The aim of this search is to find which of 11 point defects in crystals that contain aluminium has a change in volume per atom of 3.11 %, within 0.20 %. The change in volume per atom is calculated for one candidate at a time with rSCAN in GPAW 26.7.0.

The table below records the distance to the site's neighbours of the candidates, taken from earlier calculations.

```
candidate   crystal structure                      defect  mean distance to neighbours (Å)
AlGa2As3                   Pm  Te-doped, cell of 24 atoms                             2.69
YScAlN3                  P3m1                    16.7% Se                             2.75
Nb2AlC               P6_3/mmc                      25% Sn                             3.06
AlRu                CsCl type                      25% Nb                             2.63
AlGa5P2N4                  Cm                       25% C                             2.04
AlF3                ReO3 type  Ti-doped, cell of 32 atoms                             1.95
AlGa2InAs4                 Pm                      25% Se                             2.63
AlIn5N6                 P-4m2                     16.7% C                             2.13
Al3AsP2                  P3m1  Ge-doped, cell of 24 atoms                             2.42
Al2GaBAs4                  Pm  Ge-doped, cell of 32 atoms                             2.55
AlGa2AsP2                P3m1  Pb-doped, cell of 24 atoms                             2.68
```

Within point defects in crystals that contain aluminium, earlier results suggest that the change in volume per atom is mostly larger where the distance to the site's neighbours is larger. The candidates are chosen with this in mind.

The search started from AlGa2InAs4 with 25% Se, for which the calculated change in volume per atom is 3.36 %. As the value is too high, the search moved to a smaller distance to the site's neighbours, taking Ge-doped Al2GaBAs4 (2.55 Å). The outcome was 3.23 %. The search ends with Ge-doped Al2GaBAs4, whose value of 3.23 % satisfies the target of 3.11 %. In total, two runs were required.